This section finds the pressure at which the lattice parameter a of HfSeS (P-3m1) comes to 3.555 Å, within 0.006 Å, using calculations with rev-vdW-DF2 in CP2K 2026.2. Calculations are available only at 0, 2, 4 and 8 GPa.

At 0 GPa, the first calculation gives 3.684 Å. The value found up to this point is too high. Pressure usually shortens the lattice parameters, so the search moves to 4 GPa, where the result is 3.621 Å.

On a straight line through the last two runs, the target falls at roughly 8.2 GPa. The next run is therefore at 8 GPa, which gives 3.557 Å. That is close enough to the target of 3.555 Å, and the search stops here.

For reference, the runs are summarized below in the order in which they were performed.

| pressure (GPa) | a (Å) |
|---|---|
| 0 | 3.684 |
| 4 | 3.621 |
| 8 | 3.557 |